The density of PbO2 (Pa-3) depends on the strain along [001] under uniaxial stress. We look for the strain along [001] under uniaxial stress at which it equals 10.01 g/cm³, within 0.01 g/cm³. All runs use TM in VASP. The calculations are limited to the settings 0, +1.5, +3 and +4.5 %.

We begin at 0 %. The result is 10.09 g/cm³.

We have a value that is too high. It is known that stretching a crystal usually lowers its density. That points the search toward +1.5 %. With +1.5 % we obtain 10.05 g/cm³.

A straight line through the last two runs reaches the target at about +3.0 %. The nearest available setting is +3 %. It gives 10.00 g/cm³.

The value matches the target within the tolerance. The search is complete after three runs.